Reaching a target volume per atom in ZrTiO4 (Cmmm) through the biaxial strain in the (100) plane

To find the biaxial strain in the (100) plane at which ZrTiO4 (Cmmm) has a volume per atom of 11.571 Å³ (within 0.020 Å³), I ran rigid-ion Morse calculations in LAMMPS. Runs are restricted to the following settings: -2.4, -1.6, -0.8 and 0 %.

A first calculation at -0.8 % returns 11.493 Å³.

So far the value is too low. The next setting follows from the fact that stretching a crystal usually gives it more volume, which points to 0 %. Its result is 11.613 Å³. The search ends without a match. The results for -0.8 % and 0 %, which are adjacent settings, bracket 11.571 Å³, yet both miss the tolerance. Best is 0 % with 11.613 Å³, and interpolating linearly gives about -0.28 %.